We want to find the pressure at which GaBN2 (P-6m2) has a change in volume per atom of -3.1 %, within 0.3 %. The runs are done with r2SCAN+D3(BJ), using VASP 6.6.1. The calculations are limited to a fixed set of settings, namely 1, 2, 3 and 4 GPa, and no values in between are available.

At 3 GPa, the starting point, the result is -7.7 %.

That is too low, and from one run we cannot tell which way to go. So we try 1 GPa as well, which gives -3.1 %. This result is within the tolerance, so the search is finished.